We sought the pressure at which the volume per atom of ZrAg (P4/nmm) reaches 18.552 Å³ within 0.080 Å³, using PBEsol calculations in VASP. Calculations are available only at the following settings: 0, 3, 6, 9 and 12 GPa.

The first run, at 0 GPa, gives 19.377 Å³. It is known that pressure lowers the volume per atom. As the value so far was too high, the search moved to 6 GPa, where the result was 18.529 Å³. This lies within the tolerance of the target value, and the search therefore stops here. Interpolation between the calculated points places the exact value of 18.552 Å³ near 5.84 GPa.